A screen of crystals that contain aluminium for a given formation energy

Which of 12 crystals that contain aluminium has a formation energy of -1.14 eV/atom, within 0.05 eV/atom? We calculate the formation energy for one candidate at a time, with PBEsol in VASP 6.6.1. Earlier calculations give the mean nearest-neighbour distance of each candidate. The table below lists them.

```json
[
  {"candidate": "AlAu2Sn (P-6m2)", "mean nearest-neighbour distance (Å)": 2.708},
  {"candidate": "AlGaIn4Bi4P2 (C222)", "mean nearest-neighbour distance (Å)": 2.670},
  {"candidate": "TiAl2 (Cmcm)", "mean nearest-neighbour distance (Å)": 2.722},
  {"candidate": "LiAlGe (half-Heusler)", "mean nearest-neighbour distance (Å)": 2.579},
  {"candidate": "AlIn3As4 (Pmmm)", "mean nearest-neighbour distance (Å)": 2.822},
  {"candidate": "Al4In8SbAsP10 (Cm)", "mean nearest-neighbour distance (Å)": 2.457},
  {"candidate": "Al4Ga4Sb7As (R3m)", "mean nearest-neighbour distance (Å)": 2.598},
  {"candidate": "AlBN2 (Pmn2_1)", "mean nearest-neighbour distance (Å)": 1.636},
  {"candidate": "ZrTa8AlC6 (P-6m2)", "mean nearest-neighbour distance (Å)": 2.283},
  {"candidate": "LaAlSe3 (I-4m2)", "mean nearest-neighbour distance (Å)": 2.632},
  {"candidate": "LiAlCd2Te4 (I-42m)", "mean nearest-neighbour distance (Å)": 2.687},
  {"candidate": "AlNi4As3 (P-3m1)", "mean nearest-neighbour distance (Å)": 2.390}
]
```

For crystals that contain aluminium, earlier results link mean nearest-neighbour distance and formation energy. Where the mean nearest-neighbour distance is larger, the formation energy is mostly higher too. This helps us pick candidates.

1. First we calculate TiAl2. Its formation energy is -0.35 eV/atom.
2. Too high. We need a smaller mean nearest-neighbour distance, so we take ZrTa8AlC6 (2.283 Å). It gives -0.60 eV/atom.
3. This lies above the target. So we move to a smaller mean nearest-neighbour distance. AlBN2 has 1.636 Å and gives -1.16 eV/atom.

So this is the crystal we were looking for.